There are 8 crystals that contain gallium to choose from, and the target is a band gap of 1.10 eV, within 0.09 eV. Each candidate gets its own r2SCAN calculation in VASP 6.6.1. The structures themselves come from an earlier relaxation with PBEsol. For every candidate, the mean atomic mass is known in advance, as follows.

\begin{tabular}{lrr}
\hline
candidate & structure & mean atomic mass (u) \\
\hline
Sc6GaInN8 & C2/m & 35.4 \\
SrLaGa8 & C2/m & 78.4 \\
GdGa3B3 & R3m & 57.0 \\
AlGaInN3 & P2\_1 & 42.3 \\
Sr2TaGaO6 & Fm-3m & 52.2 \\
Ti2GaSeS2 & C2 & 51.4 \\
SrGaSiH & P3m1 & 46.6 \\
Mn3Ga & Cmcm & 58.6 \\
\hline
\end{tabular}

Earlier results for crystals that contain gallium show that those with a higher mean atomic mass mostly have a smaller band gap, which helps guide the choice.

Starting with GdGa3B3, the calculation gives 0.00 eV. To bring the value up, a crystal with a lower mean atomic mass is chosen: SrGaSiH, at 46.6 u. It gives 0.57 eV. The last two points suggest, along a straight line, a mean atomic mass near 36.9 u. Among those left, Sc6GaInN8 is closest at 35.4 u, and its result is 1.04 eV. This is the crystal the search was looking for, found after three runs.